The aim is to find, among 14 crystals of space group P4/mmm, a crystal whose formation energy is -2.760 eV/atom to within 0.100 eV/atom. Candidates are calculated one after another using LDA in GPAW.

Earlier calculations provide the mean nearest-neighbour distance for every candidate, as given in the following table.

```
candidate,mean nearest-neighbour distance (Å)
BaZr2PbO6,2.2239
Ba2TaRuO6,2.1285
Ba2TaFeO6,2.1134
CaNbSO2,2.2194
TiTaCN,2.1416
Al2CoNi,2.4357
CoNi3Si8,2.2919
FeNi,2.4262
NbAg2Rh,2.6182
NbV3,2.6133
NbW3,2.7317
LaYN2,2.5149
Al3Cu2Ru,2.5326
Fe2CoNi,2.4109
```

For crystals of space group P4/mmm, previous results indicate that the formation energy is mostly higher where the mean nearest-neighbour distance is larger. The choice of candidates is guided accordingly.

1. The first result, for Fe2CoNi, is 0.078 eV/atom.
2. The result is too high, so a crystal with a smaller mean nearest-neighbour distance is taken next: Ba2TaRuO6, with a mean nearest-neighbour distance of 2.1285 Å. It gives -2.816 eV/atom.

Since the value is sufficiently close to the target of -2.760 eV/atom, this is the crystal that was being looked for. The search required two runs.